The aim is a mean nearest-neighbour distance of 2.459 Å for FeCo (WC type), within 0.002 Å, and the setting to vary is the biaxial strain in the (0001) plane. Each run is a SevenNet-l3i5 calculation in SevenNet. My calculations are limited to the following settings: -1.5, -1, -0.5 and 0 %.

Starting at 0 %, I find 2.484 Å.

The current result is too high. I use the fact that stretching a crystal usually moves its atoms apart, so -0.5 % is the natural next step. It gives 2.471 Å.

The linear estimate from the last two runs is about -0.96 %. The nearest setting I can use is -1 %, and there I obtain 2.459 Å.

This is near enough to 2.459 Å, and the search is finished.